**Search over biaxial strain in the (0001) plane for a chosen density of CaMg2As2 (P-3m1)**

Search over biaxial strain in the (0001) plane for CaMg2As2 (P-3m1): the density should come to 3.39 g/cm³ within 0.01 g/cm³. Calculations: PBEsol, Quantum ESPRESSO 7.5. Only the settings -0.75, 0, +0.75 and +1.5 % are open for runs.

Initial setting 0 % gives 3.46 g/cm³. The value so far is too high. Since stretching a crystal usually lowers its density, the next setting is +0.75 %, which gives 3.43 g/cm³.

The last two points put the target near +1.75 % on a straight line. Run at +1.5 %, the nearest available, gives 3.39 g/cm³. That is near enough to 3.39 g/cm³, so the search ends after three runs.

The table gives every run in the order it was carried out.

| strain (%) | density (g/cm³) |
|---|---|
| 0 | 3.46 |
| 0.75 | 3.43 |
| 1.5 | 3.39 |